To find a formation energy of −0.320 eV/atom within 0.060 eV/atom among 11 crystals that contain iodine, candidates are calculated one at a time with PBE in VASP 6.6.1. From earlier calculations, the candidates have the following volumes per atom.

```
candidate    structure  volume per atom (Å³)
MgCuPI          P4/mmm                  21.0
CsLiI2           P-3m1                  41.2
AgBiAsI           P3m1                  29.8
KI           CsCl type                  41.0
CaPI              Fmmm                  31.2
KLiICl             R3m                  30.2
RbAgIBr            R3m                  36.1
NaAgIBr            R3m                  29.3
Cs2IF             R-3m                  41.9
PdPtPI            P3m1                  20.3
Cs2Pb2I3Cl3       Pmm2                  45.3
```

The choice uses the trend found earlier for crystals that contain iodine: a larger volume per atom mostly comes with a lower formation energy.

The first candidate, RbAgIBr, gives −0.986 eV/atom.

The value falls short of the target, so NaAgIBr, with a smaller volume per atom of 29.3 Å³, comes next and gives −0.909 eV/atom.

Since the result is too low, we turn to a smaller volume per atom and take MgCuPI (21.0 Å³). It gives −0.058 eV/atom.

After three runs, the search (target: −0.320 eV/atom) ended without a match. The results and the guiding rule point to a volume per atom between 21.0 Å³ and 29.3 Å³, yet no remaining candidate lies in that interval. The closest result was −0.058 eV/atom, for MgCuPI.